## The mean nearest-neighbour distance of crystals of space group P-3m1: finding a suitable crystal

The problem is to find which of 13 crystals of space group P-3m1 has a mean nearest-neighbour distance of 2.6194 Å, within 0.0400 Å. The mean nearest-neighbour distance is calculated with PET-MAD-S 1.6 in UPET, for one candidate at a time. The mean atomic mass of each candidate is already known and is listed below.

\begin{tabular}{lr}
\hline
candidate & mean atomic mass (u) \\
\hline
NaLiV2O4 & 24 \\
MgPb2Se3 & 113 \\
TiAlMoC & 46 \\
SrAl2Si2 & 40 \\
AlCu2Ag & 65 \\
AlGaAg2O4 & 47 \\
AlIn2Sb3 & 104 \\
Al2CuAg & 56 \\
Cu9Au2Pt & 97 \\
ZnIr2Si2 & 101 \\
InAuSn2 & 137 \\
Ca2MgF6 & 24 \\
Ca2SF2 & 30 \\
\hline
\end{tabular}

Among crystals of space group P-3m1, a higher mean atomic mass has mostly gone together with a larger mean nearest-neighbour distance in earlier results. We use this tendency to choose among the candidates.

We begin with AlIn2Sb3, for which the calculation gives 2.9449 Å.

As the result is too high, we proceed to AlCu2Ag, whose mean atomic mass of 65 u is lower. The calculation gives 2.6045 Å.

This crystal is therefore the one sought, and the search ends here.